Finding a crystal with a chosen net spin moment per atom among crystals of space group P-3m1

Using the unnamed code with PBEsol, we calculate the net spin moment per atom of one candidate at a time until one of the 12 crystals of space group P-3m1 comes within 0.05 μB of 0.64 μB. Earlier calculations provide the density of states near the Fermi level for all candidates, listed here.

```
candidate	DOS within 0.2 eV of the Fermi level (states/eV per atom)
CrFe2	1.0
MnFe2	1.2
ZrVN2	0.7
Na2MnN2	0.4
CrFeSe2	0.6
Ba2TiMnSe6	0.3
Hf2VO6	0.3
MgMnMo2N4	0.3
Fe2Si	0.6
Co3Ni2Ir	1.3
AlCo2	1.1
MnAg2N2	0.4
```

For crystals of space group P-3m1, earlier results give a useful rule: the density of states near the Fermi level and the net spin moment per atom mostly rise together, so a higher density of states near the Fermi level points to a larger net spin moment per atom. We let this guide the search. The search starts at CrFeSe2, and the net spin moment per atom we obtain is 0.00 μB. The result is below the target, so the next candidate should have a higher density of states near the Fermi level. We take AlCo2, whose density of states near the Fermi level is 1.1 states/eV per atom, and get 0.67 μB. This crystal is the one we were looking for, since its result lies within the tolerance of the target.